## The electron affinity of films that contain aluminium: locating a target value

Which of the 13 films that contain aluminium has an electron affinity of 3.5 eV? A result within 0.1 eV is accepted, and the electron affinity is obtained for each candidate separately from PBE calculations in GPAW 26.7.0. The calculations were performed on structures previously relaxed with PBEsol.

The table below lists the band gap of the candidates, taken from earlier calculations.

| candidate | crystal structure | film | band gap (eV) |
|---|---|---|---|
| AlP(110) | zinc blende | 5.8 Å | 0.4 |
| AlIn2As3(11-20) | P3m1 | 8.4 Å | 1.2 |
| AlGa5P6(010) | Cm | 5.8 Å | 0.4 |
| TaAlO4(010) | Pbcn | 16.9 Å | 3.1 |
| Al3GaO6(11-20) | R-3 | 4.8 Å | 2.9 |
| Al4GaP5(100) | I-4 | 13.0 Å | 0.8 |
| GaAlAs2(010) | Cm | 4.0 Å | 1.8 |
| AlIn5As6(010) | Cm | 19.1 Å | 0.6 |
| InAlN2(110) | I-42d | 5.0 Å | 0.7 |
| AlGaSbAs(11-20) | P3m1 | 8.3 Å | 1.0 |
| Al2AsP(11-20) | R3m | 7.9 Å | 1.2 |
| GaAlN2(010) | Pmc2_1 | 10.9 Å | 2.3 |
| AlGa2P2N(100) | Imm2 | 5.4 Å | 0.2 |

Earlier results for films that contain aluminium show a tendency for a larger band gap to go with a smaller electron affinity, and this tendency guides the search.

The search is begun with AlIn5As6(010), for which 4.3 eV is obtained. As the result is too high, GaAlN2(010) is taken next, its band gap of 2.3 eV being larger. The calculation gives 3.5 eV. The crystal sought has thus been found, after two runs.